Screening sheets that contain antimony for a chosen effective electron mass

Aim of this series: pick out, from 10 sheets that contain antimony, a crystal with an effective electron mass of 0.37 mₑ within 0.01 mₑ, calculating one candidate at a time with PBE+D3(BJ) in GPAW. The minimum direct gap of each candidate was already known from earlier calculations:

| candidate | form | minimum direct gap (eV) |
|---|---|---|
| AgSbBr4 | 3 layers | 1.38 |
| ScSb3Te4Se2 | 2 layers | 0.42 |
| BiSbI6 | single layer | 2.47 |
| InSbSe3 | single layer | 1.28 |
| BiSb3Te2Se4 | single layer | 1.15 |
| SbAsI6 | 2 layers | 2.04 |
| Sb2IBrO2 | single layer | 1.91 |
| Bi2Sb2Te4SeS | single layer | 1.02 |
| BiSbTe3 | 3 layers | 0.34 |
| ScBiSb2Te6 | 2 layers | 0.50 |

The next candidate was chosen using earlier results for sheets that contain antimony, in which a larger minimum direct gap mostly came with a larger effective electron mass.

The first crystal calculated was ScBiSb2Te6, with a result of 0.27 mₑ.

The last result was below the target. Next was Bi2Sb2Te4SeS, chosen for its larger minimum direct gap of 1.02 eV, and it gave 0.11 mₑ.

Bi2Sb2Te4SeS went the wrong way, against the rule of thumb. The minimum direct gap evidently did not decide the result alone. Continued. To bring the value up toward the target, a larger minimum direct gap was tried: BiSbI6, at 2.47 eV, which gave 0.37 mₑ.

The value fell within the tolerance, so the search ended with this crystal.